This search targets a band gap of 6.640 eV, within 0.009 eV, for LaAlO3 (R-3c), varying the biaxial strain in the (0001) plane. All runs use PBE0@PBE in GPAW 26.7.0. The calculations used structures previously relaxed with PBEsol. Calculations are available only at the following settings: -0.5, 0, +0.5 and +1 %.

The search starts at -0.5 %, with a result of 6.565 eV. The first run used the extreme setting at one end of the available range, and its value was already too low. Only settings on one side of it could therefore raise the value, and the next run used +0.5 %, which gave 6.699 eV. The linear estimate from the last two runs is about +0.06 %. The run is made at 0 %, the nearest available setting, and gives 6.634 eV. This is within the tolerance, and the search was stopped after three runs.